We look for the strain along [0001] under uniaxial stress at which GaAlN2 (R-3m) has a band gap of 2.36 eV, within 0.01 eV. The runs use PBEsol in Quantum ESPRESSO. Calculations exist for -0.8, 0, +0.8 and +1.6 % and for no other settings.

The first run, at +0.8 %, gives 2.24 eV.
Below target. With only one run the direction is unclear, so we test 0 %, which gives 2.34 eV.
That is closer, but not there yet. Going further, to -0.8 %, gives 2.36 eV.
That matches 2.36 eV within the tolerance, and the search is done.